So here's the problem: of 14 crystals that contain selenium, which one has a mean nearest-neighbour distance of 2.76 Å, to within 0.02 Å? We'll compute the mean nearest-neighbour distance one candidate at a time, with MACE-MPA-0+D3(BJ) in MACE 0.3.16. The mean atomic mass of every candidate is known in advance, so here it is.

```
candidate	structure	mean atomic mass (u)
AlGaP2Se8	C2	65.9
Zn5Te3Se2	Cm	86.8
Ga5InSe4S2	Cm	70.3
Ga2CuAgSe4	I-4	78.3
Al5Ga2InTe3Se5	Pm	72.9
Mg2Zn2SeS3	Cm	44.3
Sc2GaInSe6	P-3m1	74.8
Cu8SeO3	F-43m	52.9
Bi4Sb4Te5SeS6	Pm	111.6
In2TeSe	P-6m2	109.1
Li2GaInSe4	Pm	64.3
In4SeS3	P-6m2	79.3
CdSe4S	Pmn2_1	76.7
As2Se2O	P4/nmm	64.8
```

For crystals that contain selenium, the mean atomic mass and the mean nearest-neighbour distance have mostly risen together in earlier results: a higher mean atomic mass, a larger mean nearest-neighbour distance. That tells us where to look next. The first candidate is Zn5Te3Se2, which gives 2.51 Å. Too low. We go to a higher mean atomic mass and take In2TeSe, whose mean atomic mass is 109.1 u. That gives 2.75 Å. This is close enough to the target of 2.76 Å, so the search can stop with this crystal.